My goal was an effective hole mass of 0.37 mₑ for MgCd4HgSe6 (Cm), within 0.01 mₑ, by adjusting the share of Se replaced by S. I did the calculations in VASP at the LAK level. I should mention that the geometries were relaxed beforehand with r2SCAN. Of all the settings, only 0, 33.3, 50, 83.3 and 100 % are open to me for runs.

My first run, at 100 %, gave 0.51 mₑ. The value from my first run was too high, and that run had used the last setting available in that direction. That left one side only, so I tried 83.3 % and got 0.49 mₑ. That moved toward the target, though not enough. I continued to 50 % and got 0.40 mₑ. The last two runs, joined by a straight line, point to about 39 %. I went with 33.3 %, the closest I could do, which gave 0.37 mₑ. Close enough to the target, so I stopped here.